We have been determining, by calculation with SevenNet-0 in SevenNet, which strain along [1-100] under uniaxial stress gives MgZn3Se2S2 (P3m1) a volume per atom of 22.95 Å³ to within 0.01 Å³. The calculations could only be carried out at 0, +1, +2 and +3 %, so the answer has to be read from these settings.

We began at +1 % and obtained 22.78 Å³. Since stretching a crystal usually gives it more volume, and the value found so far was too low, the search shifted to +3 %, where the result was 22.95 Å³. That is close enough to the target of 22.95 Å³, and no further runs were needed.